Let me now determine at which biaxial strain in the (001) plane the minimum direct gap of Zr3HfO8 (Amm2) equals 6.154 eV to within 0.010 eV. I calculate it with HSE06@PBE, running GPAW 26.7.0. The crystal structures had been relaxed beforehand with a different method, PBE. Keep in mind that the only settings I am able to compute are -0.75, 0, +0.75 and +1.5 %.

I begin at 0 %, which gives 6.225 eV. The result lies above the target, and a second run is needed to find the direction. At +0.75 % it comes out at 6.147 eV. The result lies within the tolerance of the target, so I am done after two runs. Interpolated between the runs, the setting for exactly 6.154 eV comes to about +0.683 %.